This memo tracks a search over 9 strontium vacancies. Target defect formation energy: 4.8 eV, within 0.4 eV. Runs use SevenNet-0 in SevenNet, one crystal at a time.

Outward shift of the neighbours for each candidate, known from earlier calculations:

| candidate | crystal structure | defect | mean outward shift of neighbours (Å) |
|---|---|---|---|
| SrCaF4 | P4/mmm | Sr vacancy, cell of 47 atoms | 0.20 |
| SrI2 | Pnma | Sr vacancy, cell of 23 atoms | 0.10 |
| Sr3TiNb2O9 | P-3m1 | Sr vacancy (site 1 of 2), cell of 29 atoms | 0.05 |
| SrTiO3 | cubic perovskite | Sr vacancy, cell of 39 atoms | 0.08 |
| SrAlGa | P-6m2 | Sr vacancy, cell of 23 atoms | 0.02 |
| SrCa2F6 | I4/mmm | Sr vacancy, cell of 35 atoms | 0.20 |
| SrCuSb | P6_3/mmc | Sr vacancy, cell of 23 atoms | 0.01 |
| SrScIr4 | F-43m | Sr vacancy, cell of 23 atoms | -0.14 |
| Sr2MgH6 | P-3m1 | Sr vacancy, cell of 26 atoms | 0.19 |

The choice follows a trend seen in earlier results. For strontium vacancies, those with a larger outward shift of the neighbours mostly have a higher defect formation energy.

The first run is on the Sr vacancy in SrScIr4. It gives 2.5 eV. The result is below target. We move to a larger outward shift of the neighbours and pick the Sr vacancy in SrCuSb (0.01 Å). Result: 3.0 eV. Too low, so we look for a larger outward shift of the neighbours. The Sr vacancy in Sr3TiNb2O9 has 0.05 Å. It gives 2.8 eV. The result for the Sr vacancy in Sr3TiNb2O9 moved away from the target, against the rule of thumb. The outward shift of the neighbours does not decide alone. The search continues. With the last result too low, the Sr vacancy in SrI2 is chosen next for its larger outward shift of the neighbours of 0.10 Å. Its calculation gives 4.6 eV. That matches the target of 4.8 eV. This is the crystal sought.